The aim is to find the strain along [0001] under uniaxial stress at which the mean nearest-neighbour distance of Ac4LiHgGe2 (R-3m) reaches 3.3282 Å, within 0.0004 Å. This is determined with PBEsol calculations in the unnamed code. Runs are available at 0, +1, +2 and +3 % and at no intermediate or further settings.

The run at 0 % is the first and gives 3.3294 Å.

The first run used a setting at one end of the available range, and the result was too high. Only settings on one side are therefore left, and +1 % was run next. It gave 3.3272 Å.

The results for the neighbouring settings 0 % and +1 % enclose 3.3282 Å, but both miss it by more than the tolerance. The search therefore finds no suitable setting. The closest value is 3.3272 Å for +1 %, and a straight line between the two results gives about +0.5 %.